This section determines the biaxial strain in the (001) plane at which the strain normal to the plane of Al4N3F3 (C2) reaches -1.021 %, within 0.100 %. The answer is obtained from PBE calculations in SIESTA. The available runs are restricted to the settings -2, -1, +1 and +2 %.

The first run, at +1 %, gives -0.509 %. It is known that a crystal that is stretched in a plane usually gets thinner across it. With the present value too high, the appropriate next setting is +2 %, and it gives -1.020 %. The value is within the tolerance of the target, so the search stops here, after two runs in total.